This entry seeks, among 9 crystals that contain aluminium, one with a minimum optical phonon frequency of 31 cm⁻¹, within 3 cm⁻¹. The minimum optical phonon frequency is calculated for one candidate at a time with PBEsol in the unnamed plane-wave code. From earlier calculations, the bulk modulus of every candidate is already known:

```
candidate          bulk modulus (GPa)
Al2In3P5 (R3m)                   73.9
BeAl2SiP4 (I-42m)                91.0
YAlInN3 (P3m1)                  191.0
AlGaCu2Te4 (I-4)                 57.0
AlGa2InSb4 (P3m1)                48.0
Al6Sb3As2P (P3m1)                62.7
HfTa3Al2C2 (P3m1)               190.6
AlB2SbP2 (P3m1)                 107.1
GaAlSb2 (Pmn2_1)                 52.8
```

Earlier results for crystals that contain aluminium show that those with a higher bulk modulus mostly have a higher minimum optical phonon frequency. This guides the choice among the candidates.

1. The first candidate is GaAlSb2, with a minimum optical phonon frequency of 40 cm⁻¹.
2. Too high a value calls for a lower bulk modulus. The candidate AlGa2InSb4, with 48.0 GPa, is calculated next and gives 30 cm⁻¹.

That value meets the target of 31 cm⁻¹, so this crystal is the one looked for.